Finding a set c-axis lattice thermal conductivity at 300 K among crystals of three elements

Among 17 crystals of three elements, which one has a c-axis lattice thermal conductivity at 300 K of 32 W/(m K), within 2 W/(m K)? PET-MAD-S 1.6 calculations in UPET are run for one candidate at a time. Known Debye temperature, taken from earlier calculations, per candidate:

```json
[
  {"candidate": "Al2GaAs3", "structure": "I-4m2", "elastic Debye temperature (K)": 358.06},
  {"candidate": "InCuO2", "structure": "R-3m", "elastic Debye temperature (K)": 335.61},
  {"candidate": "ScBSe3", "structure": "R-3c", "elastic Debye temperature (K)": 321.63},
  {"candidate": "Al4GaAs5", "structure": "I-4", "elastic Debye temperature (K)": 367.75},
  {"candidate": "Zn5Cd2S7", "structure": "R3m", "elastic Debye temperature (K)": 295.37},
  {"candidate": "GaIn5P6", "structure": "P3m1", "elastic Debye temperature (K)": 302.91},
  {"candidate": "ScGa5N6", "structure": "P3m1", "elastic Debye temperature (K)": 560.81},
  {"candidate": "Sc3GaN4", "structure": "R-3m", "elastic Debye temperature (K)": 763.59},
  {"candidate": "GaB2P3", "structure": "I-4m2", "elastic Debye temperature (K)": 731.98},
  {"candidate": "Al4GaN5", "structure": "I-4", "elastic Debye temperature (K)": 862.19},
  {"candidate": "TiSnC2", "structure": "P-4m2", "elastic Debye temperature (K)": 453.38},
  {"candidate": "GaIn2P3", "structure": "I-4m2", "elastic Debye temperature (K)": 329.14},
  {"candidate": "Si3Ge3N8", "structure": "R-3m", "elastic Debye temperature (K)": 993.43},
  {"candidate": "Si3Ge4Pb", "structure": "R3m", "elastic Debye temperature (K)": 307.11},
  {"candidate": "Zn5Cd2Te7", "structure": "R3m", "elastic Debye temperature (K)": 201.20},
  {"candidate": "BaCa2Sb2", "structure": "P-3m1", "elastic Debye temperature (K)": 214.67},
  {"candidate": "HfGe5N8", "structure": "R-3m", "elastic Debye temperature (K)": 681.41}
]
```

Trend for crystals of three elements: higher Debye temperature, mostly higher c-axis lattice thermal conductivity at 300 K. Used to guide the search.

1. Al4GaAs5 is calculated first. It gives 40 W/(m K).
2. That is too high. So the next candidate has a lower Debye temperature: Zn5Cd2S7, with 295.37 K. It gives 6 W/(m K).
3. Linear estimate: a Debye temperature of about 350.72 K. Nearest remaining candidate: Al2GaAs3, with 358.06 K. Result: 34 W/(m K).

This crystal meets the target. Done.